## Search among crystals with the Heusler structure for a target maximum zone-centre phonon frequency without LO shift

Sought is the crystal among 14 crystals with the Heusler structure with a maximum zone-centre phonon frequency without LO shift of 352.1 cm⁻¹, within 10.0 cm⁻¹. The maximum zone-centre phonon frequency without LO shift is calculated one candidate at a time with SevenNet-l3i5 in SevenNet. For each candidate, the known mean atomic mass is given in the following table.

| candidate | mean atomic mass (u) |
|---|---|
| Li2TiAl | 22.18 |
| NiCu2Bi | 98.69 |
| VMn2Al | 46.95 |
| MnAg2Sn | 97.35 |
| Co2PdGe | 74.23 |
| MnFe2Si | 48.68 |
| LiAg2As | 74.40 |
| NbAgRu2 | 100.73 |
| CoRu2Sn | 94.95 |
| Ni2OsSi | 83.93 |
| MgScCu2 | 49.09 |
| Cr2CoPb | 92.53 |
| Ni2RuGe | 72.77 |
| LiAg2Bi | 107.92 |

The choice is guided by a trend seen in earlier results for crystals with the Heusler structure: as the mean atomic mass rises, the maximum zone-centre phonon frequency without LO shift mostly falls.

CoRu2Sn is calculated first, giving 211.8 cm⁻¹.

Since the value is too low, MgScCu2 is calculated next for its lower mean atomic mass of 49.09 u. The result is 249.1 cm⁻¹.

This is too low, so a crystal with a lower mean atomic mass is taken next: Li2TiAl, with 22.18 u. It gives 459.8 cm⁻¹.

The result is too high. MnFe2Si, whose mean atomic mass is higher at 48.68 u, follows and gives 350.0 cm⁻¹.

MnFe2Si meets the target of 352.1 cm⁻¹ with 350.0 cm⁻¹, after four runs.